## Dependence of the in-plane stress of LaS (rock salt) on biaxial strain in the (001) plane

This section determines, by PET-OMAD-S calculations in UPET, the biaxial strain in the (001) plane that brings the in-plane stress of LaS (rock salt) to 3.1 GPa within 0.4 GPa. The set of permitted settings is restricted to -2, -1, +1 and +2 %.

Run 1: at -1 %, result -2.2 GPa. Present result: too low. Relevant relation: more stretching needs more tensile stress. Next setting: +2 %. Result at +2 %: 4.3 GPa. The linear estimate based on the last two runs is +1.4 %. At +1 %, the nearest setting available, the result is 2.4 GPa. Settings +1 % and +2 % are adjacent, and the target 3.1 GPa falls between their results. Neither lies within the tolerance. Closest setting: +1 %, with 2.4 GPa. Estimated setting for the target, by linear interpolation: about +1.4 %.